We have 11 crystals of space group C2/m to choose from. We want one with a formation energy of -2.082 eV/atom, give or take 0.080 eV/atom. Each candidate is calculated in turn with PBEsol in VASP. For each candidate we already know the mean atomic mass. The table lists it.

```
candidate	mean atomic mass (u)
TaNbGa6	86.5
V2FeO6	28.2
HfTi3S8	48.2
Fe2Ni3	57.6
BaFe2P2Cl2	54.6
ZnGa4Ni	67.2
CdCu2SnO4	52.8
LuY5Ta2O14	54.8
W4Mo3	146.2
Ba4P2ClF	83.2
SrZrNi4P4	53.8
```

Earlier results for crystals of space group C2/m link the two properties: a higher mean atomic mass mostly comes with a higher formation energy. This holds for crystals of space group C2/m, and we use it to guide the choice.

The first candidate is CdCu2SnO4. Its formation energy comes out as -1.076 eV/atom.

We are above the target. So we look for a lower mean atomic mass. V2FeO6, at 28.2 u, gives -2.100 eV/atom.

This is the crystal we were looking for.